### Finding the share of Ga replaced by Gd that gives Ga2O3 (R-3c) the wanted lattice parameter a

At which share of Ga replaced by Gd does the lattice parameter a of Ga2O3 (R-3c) reach 5.2334 Å, within 0.0500 Å? To answer this, we ran HSE06 calculations in the unnamed code. The available runs cover 0, 25, 50, 75 and 100 %, and nothing in between or beyond.

Starting at 50 %, we get 5.4438 Å. That is too high, and one run doesn't show which way to go, so a second run follows at 0 %. It gives 4.9815 Å.

A straight line through the last two runs reaches the target at about 27 %. The nearest available setting is 25 %, which gives 5.2066 Å. This is close enough to the target of 5.2334 Å, and the search ends after three runs.